Searching crystals that contain barium for a given volume per atom

This section searches 10 crystals that contain barium for a volume per atom of 13.121 Å³, with a tolerance of 0.500 Å³. We compute the volume per atom of one candidate after another with PBE in Quantum ESPRESSO 7.5. Each candidate comes with a known mean atomic mass, listed here.

```json
[
  {"candidate": "Ba2LaIrO6", "structure": "Fm-3m", "mean atomic mass (u)": 70.2},
  {"candidate": "Ba3Mg2HgB3O9F3", "structure": "R3", "mean atomic mass (u)": 42.6},
  {"candidate": "BaHfGeCl", "structure": "R3m", "mean atomic mass (u)": 106.0},
  {"candidate": "Ba2NF", "structure": "P-3m1", "mean atomic mass (u)": 76.9},
  {"candidate": "BaCu3Ru4O12", "structure": "Im-3", "mean atomic mass (u)": 46.2},
  {"candidate": "BaAgF3", "structure": "cubic perovskite", "mean atomic mass (u)": 60.4},
  {"candidate": "Ba2TiRuO6", "structure": "P4/mmm", "mean atomic mass (u)": 52.0},
  {"candidate": "BaPbO3", "structure": "I4/mcm", "mean atomic mass (u)": 78.5},
  {"candidate": "Ba2LaTi3O8", "structure": "P4/mmm", "mean atomic mass (u)": 48.9},
  {"candidate": "BaMgTeO", "structure": "R3m", "mean atomic mass (u)": 76.3}
]
```

Earlier calculations on crystals that contain barium reveal a trend: the crystals with a higher mean atomic mass mostly show a larger volume per atom as well. The search follows this trend. We take BaCu3Ru4O12 first and obtain a volume per atom of 10.732 Å³. We are below the target and move to Ba2TiRuO6, whose mean atomic mass of 52.0 u is higher. This gives 13.057 Å³. The crystal therefore satisfies the condition, and the search stops here.